Screening crystals of space group R3m that contain oxygen for a target refractive index

This memo tracks a search over 15 crystals of space group R3m that contain oxygen. Target refractive index: 2.43, within 0.04. Runs use PBE in VASP, one crystal at a time.

Band gap for each candidate, known from earlier calculations:

| candidate | band gap (eV) |
|---|---|
| RbBrO3 | 4.0 |
| ZrHfPb2O6 | 3.1 |
| MgGaInO4 | 1.9 |
| AgNO3 | 1.7 |
| MgAlInO4 | 2.5 |
| LiNO3 | 2.6 |
| TiGe2SnO6 | 1.4 |
| KNO3 | 3.0 |
| MgTiO3 | 2.3 |
| CsClO3 | 5.4 |
| LiAlO2 | 5.4 |
| KLiTa2O6 | 2.7 |
| CaBi2O4 | 1.6 |
| NaNO3 | 2.6 |
| NaNbO3 | 2.4 |

Guide for the choice: among crystals of space group R3m that contain oxygen, a larger band gap has mostly come with a lower refractive index in earlier results. LiNO3 is calculated first and gives 1.51. Below target. Next candidate: TiGe2SnO6, whose band gap is smaller at 1.4 eV. Result: 2.41. TiGe2SnO6 gives 2.41. This is within tolerance. Done in two runs.